Search for a target maximum zone-centre phonon frequency without LO shift among crystals that contain magnesium

Calculations with PBEsol in VASP 6.6.1, made for one candidate at a time, are used to identify which of 14 crystals that contain magnesium has a maximum zone-centre phonon frequency without LO shift of 620 cm⁻¹, within 20 cm⁻¹.

Each candidate's bulk modulus, from earlier calculations, appears in the table below.

| candidate | structure | bulk modulus (GPa) |
|---|---|---|
| LuYMgAl | F-43m | 60 |
| Mg2SiO4 | spinel | 185 |
| CaMgFeH6 | F-43m | 72 |
| CaMg2CdS4 | Cm | 52 |
| LuMg3 | Cu3Au type | 43 |
| MgCdAg2 | Heusler | 86 |
| Mg2Cd2HgS5 | R3m | 60 |
| MgPbSeS | P-6m2 | 61 |
| SrMg2N2 | P4mm | 77 |
| Mg2Cd2TeS3 | R3m | 52 |
| Mg2SeS | P-4m2 | 53 |
| MgZn8CdO10 | P3m1 | 138 |
| MgSb2 | P2_1/m | 40 |
| MgHg2Te3 | I-4m2 | 40 |

Among crystals that contain magnesium, a higher bulk modulus has mostly gone with a higher maximum zone-centre phonon frequency without LO shift in earlier results. The choice of candidate follows this. First in line is MgCdAg2. Its calculated maximum zone-centre phonon frequency without LO shift is 216 cm⁻¹. This is too low, so a crystal with a higher bulk modulus comes next: MgZn8CdO10, whose bulk modulus is 138 GPa. It gives 612 cm⁻¹. This crystal is therefore the one sought, and the search ends.